Mean nearest-neighbour distance of CdTe (wurtzite) as a function of biaxial strain in the (10-10) plane

This search uses MACE-MPA-0+D3(BJ) in MACE 0.3.16 to find out at which biaxial strain in the (10-10) plane the mean nearest-neighbour distance of CdTe (wurtzite) comes to 2.828 Å, within 0.001 Å. The available settings are limited to -1.6, -0.8, 0, +0.8 and +1.6 %.

First up is 0 %, giving 2.835 Å. -0.8 % comes next, because the value is too high and stretching a crystal usually moves its atoms apart. This run gives 2.828 Å. This result is within tolerance, and the search is done.